Calculations with LAK in VASP were used to find the biaxial strain in the (001) plane at which Si2GeSn (P-4m2) has a minimum direct gap of 0.796 eV, within 0.010 eV. The crystal structures had been relaxed with PBE before these calculations were made. Only -1.5, -0.75, 0, +0.75 and +1.5 % are available as settings for these runs.

First, a run at 0 % was made, giving 0.833 eV. Too high a value was obtained, and one run does not show which way to go. A second run at +0.75 % gave 0.793 eV. The tolerance is met by this value, so the search was concluded.